Using GPAW with WC, a series of runs is made to locate the pressure at which the density of LaScO3 (P3m1) matches 5.87 g/cm³ to within 0.01 g/cm³. The set of permitted settings is limited to 0, 1.5, 3 and 4.5 GPa, and any run must use one of these.

Run one is made at 0 GPa and gives 5.67 g/cm³. It is known that pressure raises the density. With the present value too low, the search therefore moves to 3 GPa, which returns 5.81 g/cm³. A straight line through the last two runs reaches the target at about 4.3 GPa. The nearest available setting is 4.5 GPa, which gives 5.87 g/cm³. That lies within tolerance of the target of 5.87 g/cm³, and the search stops after three runs.